# Search over thickness of a film with (001) faces for a target mean nearest-neighbour distance in WMo (Imma)

Calculations with MACE-MPA-0 in MACE were used to determine at which thickness of a film with (001) faces the mean nearest-neighbour distance of WMo (Imma) comes to 2.713 Å, within 0.003 Å. Runs are available at 4.4, 8.9, 13.3 and 17.8 Å and at no other settings, which means the setting in question can only be one of these.

At 8.9 Å, the first value obtained is 2.696 Å. As the result is too low and the direction of change is not yet known, the next run is placed at 4.4 Å, which yields 2.634 Å.

Having gone the wrong way, the search continues on the other side, at 17.8 Å, with a result of 2.719 Å. With the target enclosed by the runs at 8.9 Å and 17.8 Å, the calculation is repeated at 13.3 Å, in between, yielding 2.712 Å. That is close enough to 2.713 Å to fall within the tolerance, and no further runs were needed.